# Strain normal to the plane of SnS2 (R-3m) as a function of biaxial strain in the (0001) plane

Aim: find the biaxial strain in the (0001) plane at which SnS2 (R-3m) has a strain normal to the plane of −0.92 %, within 0.20 %. Method: rev-vdW-DF2, run in CP2K 2026.2. Runs are possible only at -1.6, -0.8, +0.8 and +1.6 %.

The first run, at +1.6 %, gives −1.69 %. The value so far is too low. Since a crystal that is stretched in a plane usually gets thinner across it, the next setting is −0.8 %, on the side this points to. It gives 0.79 %. A straight line through the two latest points meets the target at roughly +0.85 %. Next is +0.8 %, the nearest available, giving −0.83 %. That is within the tolerance, so the search ends here.

All runs described above, in the order they were made:

```
strain (%)  normal strain (%)
1.6                     −1.69
−0.8                     0.79
0.8                     −0.83
```